A value of the strain along [001] under uniaxial stress is sought for which TiSnPb2O6 (Fm-3m) has a minimum direct gap of 2.51 eV, within 0.01 eV. The minimum direct gap is calculated with PBE using Quantum ESPRESSO. The available settings are restricted to 0, +1, +2 and +3 %.

At 0 %, a value of 2.56 eV is obtained.

The first run was made at an extreme of the available settings, and the value obtained was too high. Only the settings on one side therefore remain, and +1 % is taken next. It gives 2.51 eV.

The result agrees with the target, 2.51 eV, to within the tolerance. The search is therefore stopped.